The question now is which of 10 crystals of four elements has a density of 5.18 g/cm³, to within 0.10 g/cm³. I calculate the density with PBE in VASP 6.6.1, one candidate at a time.

What I have to start with is the mean atomic mass of each candidate, listed below.

<table>
<tr><th>candidate</th><th>structure</th><th>mean atomic mass (u)</th></tr>
<tr><td>BeCd2Se2S</td><td>Imm2</td><td>70.64</td></tr>
<tr><td>MgCuSbBr</td><td>P4/mmm</td><td>72.38</td></tr>
<tr><td>MnCoSb2As2</td><td>Pm</td><td>84.54</td></tr>
<tr><td>LaSc3Co4Te4</td><td>P-43m</td><td>84.99</td></tr>
<tr><td>BaHfFe2Si2</td><td>P4mm</td><td>80.61</td></tr>
<tr><td>LiNbFeO4</td><td>Imma</td><td>31.38</td></tr>
<tr><td>Al3In2As3P2</td><td>Cm</td><td>59.73</td></tr>
<tr><td>ZnAl4CdO8</td><td>F-43m</td><td>29.55</td></tr>
<tr><td>LaCoSeO2</td><td>Pmm2</td><td>61.76</td></tr>
<tr><td>ZrHfTi2O8</td><td>P2/m</td><td>41.12</td></tr>
</table>

Among crystals of four elements, a higher mean atomic mass has mostly gone with a higher density in earlier results, so I let that steer the search.

I start with Al3In2As3P2, whose density comes out at 4.04 g/cm³. Since the value lies below the target, I choose a crystal with a higher mean atomic mass. This is BaHfFe2Si2 (80.61 u), which gives 6.55 g/cm³. A linear estimate from the last two runs gives a mean atomic mass of about 69.21 u. The closest candidate still available is BeCd2Se2S, at 70.64 u, and it comes out at 4.94 g/cm³. From a linear estimate based on the last two results, the target should lie near a mean atomic mass of 72.13 u. The closest remaining candidate is MgCuSbBr (72.38 u). It gives 5.13 g/cm³. That meets the target 5.18 g/cm³ within the tolerance, so the search ends with this crystal.